Determination of the pressure at which GaAlAs2 (P-4m2) attains a target mean nearest-neighbour distance

It was to be determined at which pressure the mean nearest-neighbour distance of GaAlAs2 (P-4m2) comes to 2.4621 Å within 0.0020 Å. Calculations were performed with GPAW at the PBEsol level. The accessible settings are restricted to 0, 1, 2 and 3 GPa, and no runs are possible at any other value.

A first calculation was made at 3 GPa, yielding 2.4293 Å. So far the result is too low. It is known that pressure usually brings the atoms closer together. Accordingly, 1 GPa is chosen as the next setting, and 2.4495 Å is obtained.

A linear estimate from the two most recent runs gives about −0.2 GPa. Since 0 GPa is the nearest available setting, it was used. The result was 2.4607 Å. The tolerance is met, and the search is concluded with three runs in total.